Using optB88-vdW in VASP, we calculate the density of 11 crystals of space group Imm2 one by one until one comes within 0.070 g/cm³ of 4.547 g/cm³.

We already have the mean atomic mass for each candidate, so we list it here:

| candidate | mean atomic mass (u) |
|---|---|
| Ga2BP3 | 40.53 |
| Al2BP3 | 26.28 |
| AgSe2N | 69.95 |
| W4Si3Ge5 | 98.56 |
| SiGe5 | 65.21 |
| AlIn2SbAs2 | 88.04 |
| AgS2N | 46.50 |
| In3SbAs2 | 102.68 |
| In3SbP2 | 88.03 |
| In2BP3 | 55.56 |
| Si2Ge3Sn | 65.46 |

To choose among the candidates, we lean on earlier results for crystals of space group Imm2. In those, a higher mean atomic mass mostly came with a higher density. The first candidate is W4Si3Ge5, and its density comes out as 10.992 g/cm³. That is too high. The next candidate, Al2BP3, has a lower mean atomic mass (26.28 u) and gives 2.490 g/cm³. A linear estimate from the last two results points to a mean atomic mass of roughly 43.77 u. The closest remaining candidate is AgS2N, at 46.50 u, which gives 4.179 g/cm³. A linear estimate based on the last two results lands at a mean atomic mass of about 50.91 u. The nearest remaining candidate, In2BP3 (55.56 u), gives 4.476 g/cm³. Drawing a straight line through the last two points, the target should be near a mean atomic mass of 57.73 u. We take SiGe5 (65.21 u), the nearest one left, and get 4.589 g/cm³. So this crystal matches within the tolerance, and the search stops here.